**Finding a crystal with a given elastic constant C11 among crystals with the cubic perovskite structure**

Here is a search problem. Which of these 9 crystals with the cubic perovskite structure has an elastic constant C11 of 318 GPa to within 10 GPa? We answer it with SevenNet at the SevenNet-0 level, one candidate after another.

For each candidate, the formation energy is known from earlier calculations and is shown in the table.

```
candidate  formation energy (eV/atom)
BaSnO3                        -2.2278
BaPbO3                        -1.7272
CaTiO3                        -3.1244
SrZrO3                        -3.2214
RbCdBr3                       -1.3219
PbTiO3                        -2.3240
BaInF3                        -2.4449
SrHfO3                        -3.3993
SrTiO3                        -3.1839
```

For crystals with the cubic perovskite structure, earlier results show the formation energy and the elastic constant C11 mostly moving in opposite directions, so a higher formation energy suggests a lower elastic constant C11. That guides our choice.

1. Our first calculation is for BaInF3, and it gives an elastic constant C11 of 52 GPa.
2. Since the result is too low, SrHfO3 comes next. Its formation energy of -3.3993 eV/atom is lower. The calculation gives 337 GPa.
3. Using a linear estimate through the last two points, we aim for a formation energy of about -3.3357 eV/atom. That leads us to SrZrO3, with -3.2214 eV/atom, and the result is 314 GPa.

This crystal meets the target, and we have found it after three runs.